Calculations with r2SCAN (unnamed code) were used to establish which pressure brings the product of resistivity and mean free path of Pd (fcc) to 4.262 ×10⁻¹⁶ Ω m², with a tolerance of 0.020 ×10⁻¹⁶ Ω m². Runs are restricted to 0, 5, 10, 15 and 20 GPa.

The search begins at 15 GPa, where the result is 4.191 ×10⁻¹⁶ Ω m².
With the result too low and no direction yet known, a second calculation at 20 GPa gives 4.119 ×10⁻¹⁶ Ω m².
A straight line through the last two runs reaches the target at about 10.1 GPa. The nearest available setting is 10 GPa, which gives 4.272 ×10⁻¹⁶ Ω m².
That is close enough to 4.262 ×10⁻¹⁶ Ω m², and the search concludes after three runs.